## Locating the biaxial strain in the (0001) plane at which WP (WC type) attains a prescribed strain normal to the plane

The question here is at which biaxial strain in the (0001) plane the strain normal to the plane of WP (WC type) reaches -1.80 %, within 0.20 %, and calculations with PBE in CP2K are used to answer it. Only the settings -3, -1.5, +1.5 and +3 % are open to calculation, which means that the value in question has to be located within this fixed set.

At -3 %, the starting point, the result is 2.06 %. It is known that a crystal that is stretched in a plane usually gets thinner across it. With the current value too high, this fixes the side on which the search must continue, and the run with -1.5 % returned 0.98 %. Drawing a straight line through the last two points, one expects the target near +2.4 %. The run at +3 %, the nearest setting to this, yields -1.86 %. That is close enough to -1.80 %, so no further run is needed.